Task: find the shear strain between [11-20] and [0001] at which ZrAl4C4 (P-3m1) has a mean nearest-neighbour distance of 2.038 Å, within 0.001 Å. The runs use r2SCAN in the unnamed code. We can run the calculation at 0, +1.5, +3 and +4.5 % only.

We begin at 0 % and get 2.041 Å.
Run one used an end setting and came out too high. That leaves settings on one side only. Next is +3 %, which gives 2.034 Å.
The last two runs give a straight line. It reaches the target at about +1.3 %. We run at +1.5 %, the nearest setting, and get 2.037 Å.
That is close enough. The search took three runs.